Biaxial strain in the (001) plane required for a target density in AuTe2I (Pmma)

To find at which biaxial strain in the (001) plane the density of AuTe2I (Pmma) comes to 7.370 g/cm³, within 0.020 g/cm³, we ran calculations with PET-OMat-S in UPET 0.3.1. Only the settings -2.4, -1.2, 0, +1.2 and +2.4 % can be used for the calculations.

The search begins at -1.2 %. The result is 7.559 g/cm³. The value so far is too high. Since stretching a crystal usually lowers its density, the next run moves to 0 %, which gives 7.461 g/cm³.

From the last two runs, a linear estimate places the target near +1.1 %. The run at +1.2 %, the nearest available setting, gives 7.370 g/cm³. This meets the tolerance, and no further runs are needed.